At which biaxial strain in the (100) plane does the volume per atom of NaHO (Cmcm) reach 10.83 Å³, within 0.03 Å³? Calculations with PBE in VASP 6.6.1 answer this. The data set covers -3.6, -2.4, -1.2 and 0 % and no other settings.

The search begins at 0 %, with a result of 11.23 Å³.

The last value was too high. It is known that stretching a crystal usually gives it more volume. The next run therefore uses -2.4 %, and the result is 10.81 Å³.

This is close enough to 10.83 Å³. The search is complete.